Biaxial strain in the (001) plane as a route to a target density of states near the Fermi level in TiWO4 (I-4m2)

Which biaxial strain in the (001) plane gives TiWO4 (I-4m2) a density of states near the Fermi level of 0.402 states/eV per atom, within 0.008 states/eV per atom, is determined here by calculations with PBE in CP2K. Runs could be performed at -1.5, 0, +1.5 and +3 % and at no other settings.

To begin with, a run at 0 % gives 0.344 states/eV per atom.

This is too low, and one run does not show which way to go, so a second run is made at -1.5 %. It gives 0.299 states/eV per atom.

By a linear estimate from the last two runs, the target lies at about +1.9 %. At +1.5 %, the nearest setting available, the value is 0.398 states/eV per atom.

Since this is within the tolerance of the target value, the search was complete after three runs.

In the table that follows, the runs discussed above are given in chronological order.

| strain (%) | DOS within 0.2 eV of the Fermi level (states/eV per atom) |
|---|---|
| 0 | 0.344 |
| -1.5 | 0.299 |
| 1.5 | 0.398 |